Finding the share of In replaced by Ga at which InS (single layer) has a desired band gap

To establish the share of In replaced by Ga at which the band gap of InS (single layer) equaled 2.15 eV to within 0.03 eV, a series of LDA calculations was run in CP2K. Only the settings 0, 33.3, 50, 83.3 and 100 % were available for the calculations.

We started at 50 % and obtained 2.23 eV. The value so far was too high, so a second calculation was performed at 100 % to determine the direction. This gave 2.50 eV. A straight line through the last two runs reached the target at about 35 %. The nearest available setting, 33.3 %, gave 2.10 eV. Between 33.3 % and 50 %, two adjacent settings, the result crossed the target of 2.15 eV without either value falling within the tolerance. The nearest result, 2.10 eV, was obtained with 33.3 %. By linear interpolation, the target corresponded to about 40 %.

For reference, the complete set of runs is tabulated below in the order of execution.

| share replaced (%) | band gap (eV) |
|---|---|
| 50 | 2.23 |
| 100 | 2.50 |
| 33.3 | 2.10 |